### Determination of the pressure at which Zr4HfO10 (R-3m) reaches a target change in volume per atom

This search determines the pressure that brings the change in volume per atom of Zr4HfO10 (R-3m) to -5.917 %, within 0.300 %. Calculations use r2SCAN and are performed in the unnamed code. Runs are available only at the following settings: 5, 10, 15 and 20 GPa.

Starting at 20 GPa, the result is -6.480 %. First run: boundary setting, value too low. Consequently only one direction is open. The next run, with 10 GPa, returns -3.510 %. Bracket: 10 GPa to 20 GPa. Next setting: 15 GPa. Result: -5.053 %. Result of the search: no suitable setting. The target value -5.917 % lies between the results for the neighbouring settings 15 GPa and 20 GPa. Of these, 20 GPa is closer, at -6.480 %. Interpolating linearly between them places the target near 18.0 GPa.

Summary of all runs, in the order carried out:

```
pressure (GPa)	change in volume (%)
20	-6.480
10	-3.510
15	-5.053
```